MoSeS (Cm): reaching a target band gap by varying the biaxial strain in the (100) plane

The question here is at which biaxial strain in the (100) plane the band gap of MoSeS (Cm) reaches 0.80 eV, within 0.01 eV. Calculations with PBE+D3(BJ) in GPAW 26.7.0 answer it. One thing to be aware of is that the setting cannot be varied freely. Runs are possible at -3.6, -2.4, -1.2 and 0 % and at no other values.

A first run at −1.2 % gives 0.75 eV. Too low so far. To see which way the value moves, a second run was made at −2.4 %, with the result 0.80 eV. That is within the tolerance, so the search stops here.